We searched 13 arsenic-doped crystals that contain phosphorus for one with a gap between filled and empty levels of 2.046 eV (within 0.200 eV). Candidates were calculated one after another with PBE in VASP. The change in volume per atom of each candidate was already known from earlier calculations and is listed below.

```
candidate  crystal structure                                                               defect  change in volume (%)
Al2SbP                  Ima2                                           As-doped, cell of 32 atoms                  0.77
AlGa2B2P5                R3m                                           As-doped, cell of 30 atoms                  0.97
Li3PO4                Pmn2_1                                           As-doped, cell of 32 atoms                  2.28
GaPO4                    I-4                                           As-doped, cell of 30 atoms                  1.74
In4SbP3                P-43m                                           As-doped, cell of 32 atoms                  0.75
LiPF6                    R-3   As-doped, +3% biaxial strain in the (0001) plane, cell of 32 atoms                  1.29
LiPSe2                    Cc  As-doped, +2.4% biaxial strain in the (100) plane, cell of 32 atoms                  0.26
Ga3In2P5                Imm2                                           As-doped, cell of 30 atoms                  0.84
ScPO4               I4_1/amd                                           As-doped, cell of 36 atoms                  1.98
SnP2O7                   P-1                                           As-doped, cell of 40 atoms                  2.61
CdSnSbP                  R3m                                           As-doped, cell of 28 atoms                  0.73
BP                  wurtzite                                           As-doped, cell of 36 atoms                  0.97
AlP                 wurtzite                                           As-doped, cell of 36 atoms                  0.66
```

Earlier results for arsenic-doped crystals that contain phosphorus showed that those with a larger change in volume per atom mostly have a larger gap between filled and empty levels. This guided the choice of candidates.

We started with As-doped Li3PO4, which gave 4.905 eV. Too high. The next candidate, As-doped LiPF6, had a smaller change in volume per atom of 1.29 % and came out at 5.101 eV. This went the wrong way for As-doped LiPF6, contrary to the rule of thumb. Clearly the change in volume per atom did not account for everything, and the search continued. Since the result was too high, we chose As-doped LiPSe2, with a smaller change in volume per atom (0.26 %). Its result was 0.000 eV. The last two results, on a straight line, pointed to a change in volume per atom of about 0.67 %. Among those left, As-doped AlP (0.66 %) was nearest. Its result was 1.931 eV. That matched the target of 2.046 eV, and no further crystals were checked.